The question: at which pressure does the volume per atom of AlGa2In2P5 (R3m) reach 22.35 Å³, within 0.02 Å³? Calculations with SCAN in VASP 6.6.1 answer it. Runs are available only at 0, 0.5, 1 and 1.5 GPa.

The starting point is 1 GPa. There the value is 22.07 Å³. At this point the value is too low. A known fact helps here: pressure lowers the volume per atom. It points the search toward 0 GPa. The value for 0 GPa is 22.35 Å³. This falls within the tolerance. No further runs are needed.